At what share of Rb replaced by Ag does the bulk modulus of RbBr (rock salt) reach 22.28 GPa, within 2.00 GPa? Calculations with PET-OMAD-S in UPET answer this question. The settings open to calculation are 0, 25, 75 and 100 %.

A first calculation at 100 % gives 50.73 GPa.

With the first run at the edge of the range and its value too high, one side of the range is closed. The next run is at 75 %. Its value is 34.50 GPa.

The last step went the right way but not far enough. The next run, further on at 25 %, gives 21.61 GPa.

This value is close enough to the target of 22.28 GPa. No further run is needed.